## Crystals that contain oxygen: identification of a crystal with a specified minimum direct gap

Among 15 crystals that contain oxygen, a crystal with a minimum direct gap of 5.540 eV, within 0.300 eV, was sought. The minimum direct gap was calculated for one candidate at a time with G0W0@PBEsol in VASP 6.6.1. Prior to these calculations, the crystal structures were relaxed with PBEsol.

For all candidates, the mean atomic mass is already known and is given in the following table.

| candidate | structure | mean atomic mass (u) |
|---|---|---|
| Ba2LaNbO6 | C2/m | 60.2 |
| ZrTiPb2O6 | P4mm | 64.9 |
| V2ZnO6 | C2/m | 29.3 |
| Be4TeO7 | F-43m | 23.0 |
| Sr2TiO4 | I4/mmm | 41.0 |
| Hf2GeSnO8 | P2/m | 56.4 |
| TiSiO4 | P6_3mc | 23.3 |
| Li3PO4 | Pmn2_1 | 14.5 |
| SiO2 | C222_1 | 20.0 |
| CaCdC2O6 | R-3 | 27.3 |
| Zn3CdO4 | P-43m | 46.6 |
| SiGeO4 | P2_1/c | 27.5 |
| KLaTi2O6 | I-42m | 37.0 |
| LaTaN2O | Fmmm | 72.8 |
| ZrO2 | fluorite | 41.1 |

Among crystals that contain oxygen, a higher mean atomic mass has mostly gone with a smaller minimum direct gap in earlier results, and the selection was made accordingly.

The search starts with Zn3CdO4, which gives 1.109 eV.

To raise the result, a candidate with a lower mean atomic mass was selected: Li3PO4, with 14.5 u. It gives 9.061 eV.

Connecting the last two results by a straight line gives a mean atomic mass of about 28.7 u for the target. The next candidate, V2ZnO6 (29.3 u), gives 3.922 eV.

Linear estimate: a mean atomic mass of about 24.6 u. Nearest remaining candidate: TiSiO4, with 23.3 u. Result: 7.195 eV.

The linear estimate from the last two results is a mean atomic mass of about 26.3 u. The closest remaining candidate is CaCdC2O6, with 27.3 u, and it yields 6.905 eV.

The value lies above the target. SiGeO4, whose mean atomic mass is higher at 27.5 u, was calculated next and gives 5.513 eV.

With this result within the tolerance, the search is complete. It required six runs.